Among 14 crystals that contain lithium, one with a density of 8.2 g/cm³ (tolerance 0.2 g/cm³) is sought. Each candidate is calculated separately, PBEsol in GPAW 26.7.0.

Already available for all candidates is the mean atomic mass:

| candidate | mean atomic mass (u) |
|---|---|
| Na5LiSe6 (Amm2) | 49.64 |
| Li3MgIn4 (P-4m2) | 63.05 |
| Li4GeO4 (Cmcm) | 18.27 |
| LiInGe (half-Heusler) | 64.80 |
| Li8SiGeO8 (Amm2) | 15.79 |
| RbNaLi2Cl6 (Pmm2) | 33.50 |
| Li2MgSnSe3S (Pc) | 53.23 |
| Li3TlSe3 (Pm-3m) | 66.02 |
| Li3NbTeS3 (R3m) | 42.19 |
| LiMo6Se8 (R-3) | 80.96 |
| Li2HfTa (Pmm2) | 93.33 |
| Li2I3 (R-3c) | 78.92 |
| LiCl (wurtzite) | 21.20 |
| LiAgPtSn (F-43m) | 107.15 |

In earlier results for crystals that contain lithium, mean atomic mass and density mostly rise together: a higher mean atomic mass goes with a higher density. The next candidate is chosen on that basis. Run 1, LiInGe: 5.2 g/cm³. The result is too low. Moving to a higher mean atomic mass, Li2HfTa at 93.33 u gives 8.3 g/cm³. The result is close enough to 8.2 g/cm³, and the search ends with this crystal.